## Finding the biaxial strain in the (0001) plane at which La2ScAlO6 (R-3) reaches a target volume per atom

At which biaxial strain in the (0001) plane does the volume per atom of La2ScAlO6 (R-3) reach 12.463 Å³, within 0.020 Å³? We answer this with PBE calculations in VASP. The available settings are -0.8, 0, +0.8 and +1.6 %. Runs at any other setting are not possible.

The first setting is 0 %. It gives 12.318 Å³. So far the result is too low. Because stretching a crystal usually gives it more volume, the next setting is +0.8 %. It gives 12.452 Å³. This meets the target. The search is over after two runs.